To find the pressure giving AlIn3B2N6 (Cm) a minimum direct gap of 2.470 eV (tolerance 0.005 eV), a series of PBE0@PBE calculations was carried out in GPAW. Before these calculations, the structures had been relaxed using r2SCAN. Results can only be obtained for 0, 2.5, 5 and 10 GPa.

A first run at 0 GPa yields 2.403 eV. With the first result too low at an end of the range, only one side of the settings was left to try. Setting 5 GPa came next and yielded 2.472 eV. That is close enough to the target of 2.470 eV, and the search stops after two runs. An interpolation between the runs puts the point of exactly 2.470 eV at roughly 4.86 GPa.